This memo sets out a search among 15 crystals of the Cu3Au type that contain silver for a maximum zone-centre phonon frequency without LO shift of 219 cm⁻¹ within 4 cm⁻¹, calculating one candidate at a time with EAM in LAMMPS.

Earlier calculations give the following values of bulk modulus for the candidates.

```
candidate  bulk modulus (GPa)
Ag3Pt                  141.29
AgPt3                  257.76
Ti3Ag                  100.85
AlAg3                   95.91
TiAg3                  109.36
Ag3Pd                  112.00
CuAg3                  119.03
MgAg3                   84.43
Ag3Au                  112.80
NiAg3                  118.35
Al3Ag                   96.14
Cu3Ag                  145.66
CoAg3                  126.11
FeAg3                  131.74
AgAu3                  156.03
```

For crystals of the Cu3Au type that contain silver, previous results indicate that the maximum zone-centre phonon frequency without LO shift is mostly lower where the bulk modulus is higher. The choice of the next candidate follows this trend.

1. Starting with AgAu3, the maximum zone-centre phonon frequency without LO shift comes out at 149 cm⁻¹.
2. Next comes AlAg3, chosen for its lower bulk modulus of 95.91 GPa because the last result was too low, and it yields 232 cm⁻¹.
3. The straight line through the two latest results meets the target at a bulk modulus of about 105.33 GPa. Among the remaining crystals TiAg3, with 109.36 GPa, is closest, and its result is 222 cm⁻¹.

This is the crystal sought, and the search ends after three runs.